# Matching a wanted elastic constant C12 within crystals of space group P3m1

Which of these 10 crystals of space group P3m1 has an elastic constant C12 of 217.19 GPa, within 5.00 GPa? The elastic constant C12 is calculated for one candidate at a time with SevenNet-l3i5 in SevenNet 0.13.0. For reference, the table below gives the mean nearest-neighbour distance of the candidates, taken from earlier calculations.

```
candidate,mean nearest-neighbour distance (Å)
MgZnCdSe3,2.5616
ZrHfAlN3,2.1547
CdHg2PbSe4,2.7414
Mg3Cd3SeS5,2.5212
Si2Sn3Pb3,2.7713
LiSbTeSe,2.8870
Al3AsP2,2.3910
LuYO3,2.2514
Y2Sc3GaN6,2.2869
HgPbSe2,2.7893
```

Among crystals of space group P3m1, a larger mean nearest-neighbour distance has mostly gone with a lower elastic constant C12 in earlier results. That guides the choice here.

The first candidate is MgZnCdSe3. Its elastic constant C12 comes out at 34.66 GPa. The last result sits below the target. Next comes ZrHfAlN3, with its smaller mean nearest-neighbour distance of 2.1547 Å, and it gives 217.63 GPa. That fits the target of 217.19 GPa. The crystal is found after two runs.